I search for the pressure that gives ReMoSe4 (P-6m2) a density of states near the Fermi level of 0.467 states/eV per atom (tolerance 0.004 states/eV per atom), calculating with MS2 in GPAW. Structure relaxation was done earlier, with rev-vdW-DF2. Runs are possible at 0, 1.5, 3 and 6 GPa only, so I have to work with those points.

The first setting I try is 3 GPa. Result: 0.516 states/eV per atom. That is too high, and one run does not tell me which way to move, so I try 1.5 GPa next. It gives 0.553 states/eV per atom. From a straight line through the last two runs the target should lie at about 5.0 GPa. At 6 GPa, the closest I can use, I get 0.466 states/eV per atom. The result matches the target of 0.467 states/eV per atom closely enough, so I end the search.